Which of 13 crystals that contain titanium has a density of states near the Fermi level of 1.17 states/eV per atom, within 0.03 states/eV per atom? Calculations with PBEsol in VASP 6.6.1, one candidate at a time, can find out.

Previous calculations supply the mean nearest-neighbour distance for all of the candidates, collected here.

| candidate | structure | mean nearest-neighbour distance (Å) |
|---|---|---|
| Ti2AlN | P6_3/mmc | 2.2507 |
| Ti3P2S3 | P-62m | 2.4154 |
| ZrTiNbN3 | P3m1 | 2.1712 |
| Ti2AlCu | I4/mmm | 2.7306 |
| TiIr3 | I4/mmm | 2.7132 |
| TiNbSn2O6 | I4mm | 2.0038 |
| TiAg | I4_1/amd | 2.8463 |
| TiS | R-3m | 2.4046 |
| TiAl4Ag2Mo | P4/mmm | 2.6987 |
| TiPd | P4/mmm | 2.7525 |
| TiTa2VC4 | C2/m | 2.1466 |
| HfTi3Si4 | Pm | 2.4922 |
| TiVSi2 | Pmmm | 2.5352 |

Among crystals that contain titanium, a larger mean nearest-neighbour distance has mostly gone together with a higher density of states near the Fermi level in earlier results, and that pattern guides the search. The search starts with HfTi3Si4, which gives 0.29 states/eV per atom. To bring the value up, a crystal with a larger mean nearest-neighbour distance is chosen: TiPd, at 2.7525 Å. It gives 1.16 states/eV per atom. That matches the target of 1.17 states/eV per atom, so this crystal is the one sought.